Among 10 films that contain yttrium, a crystal with an ionisation energy of 5.73 eV (tolerance 0.10 eV) is sought. Candidates are calculated one after the other with PBE using SIESTA.

For each candidate, the band gap from earlier calculations is given in the table below.

```
candidate         crystal structure                     film  band gap (eV)
YSc2AlIn2N6(110)                  –  10 Å, Al at the surface           0.52
Y2Pt2BiSb(11-20)                R3m                    4.7 Å           0.29
Y2ScBiN4(11-20)                   –   8 Å, Bi at the surface           1.42
Y2O3(0001)                     R-3c                    5.1 Å           2.57
YTaPb2O6(010)                  Amm2                    6.2 Å           3.31
Y2ScAlN4(11-20)                 R3m                    8.2 Å           0.62
YAl3N4(100)                    C2/m                   19.8 Å           1.16
YNbO4(001)                     P2/c                    5.3 Å           3.95
LaYO3(11-20)                   P3m1                    3.8 Å           3.34
YOF(0001)                      R-3m                    6.3 Å           4.96
```

In earlier results for films that contain yttrium, the band gap and the ionisation energy mostly rise together: a larger band gap is accompanied by a higher ionisation energy. The choice of candidates follows this trend. Starting with Y2ScAlN4(11-20), the result is 2.74 eV. Since the result is too low, a larger band gap is required. The candidate YNbO4(001) (3.95 eV) gives 7.08 eV. A straight line through the last two results puts the target at a band gap of about 2.91 eV. Of the remaining candidates, Y2O3(0001) comes nearest (2.57 eV) and gives 3.17 eV. A straight line through the last two results puts the target at a band gap of about 3.47 eV. Of the candidates left, LaYO3(11-20) comes nearest, at 3.34 eV. It gives 4.21 eV. On the basis of the results obtained and the rule by which the search was guided, the wanted crystal is expected to have a band gap between 3.34 eV and 3.95 eV. No untried candidate falls within this range, and the search is therefore closed without a match. The closest result, 7.08 eV, was obtained for YNbO4(001).